Biaxial strain in the (001) plane as a handle on the mean nearest-neighbour distance of ZrTi3Si4 (Pm)

The task is to find the biaxial strain in the (001) plane that brings the mean nearest-neighbour distance of ZrTi3Si4 (Pm) to 2.4951 Å, within 0.0010 Å, using PET-MAD-S 1.6 in UPET. Before guessing, remember that the setting can only be -1, -0.5, 0, +0.5 and +1 %, because those are the runs we are able to do.

Our first run is at 0 %, and it returns 2.5020 Å. So far the result is too high. We know that stretching a crystal usually moves its atoms apart. That points us to −1 %, which comes out at 2.4888 Å.

Drawing a straight line through these two points, the target falls at roughly −0.52 %. We go to −0.5 %, the closest setting we can use, and get 2.4953 Å. Close enough to 2.4951 Å, and the search ends after three runs.